At which share of Ga replaced by Al does the mean nearest-neighbour distance of Ga2InSe2S (single layer) come to 2.4217 Å? We accept results within 0.0009 Å. The calculations use r2SCAN in VASP. Only the following settings are possible for the runs: 0, 25, 50, 75 and 100 %.

The first run is at 100 %. It gives 2.4143 Å.

The search started at one end of the range, and the result was too low. That leaves only the settings on one side. I chose 50 % for the next run. The result was 2.4222 Å. So the target of 2.4217 Å is met within the tolerance. It took two runs.